# Setting the strain normal to the plane of CaCd2P2 (P-3m1) by variation of biaxial strain in the (0001) plane

Calculations (PBEsol, VASP) are used to find at which biaxial strain in the (0001) plane the strain normal to the plane of CaCd2P2 (P-3m1) equals 0.688 %, to within 0.100 %. Runs are possible only at the following settings: -2, -1, +1 and +2 %.

The search begins at +2 %, which gives -1.369 %.

Because a crystal that is stretched in a plane usually gets thinner across it, and the value obtained so far is too low, the search was moved to -1 %. This run gave 0.714 %. This meets the target of 0.688 % within the tolerance. No further runs were made.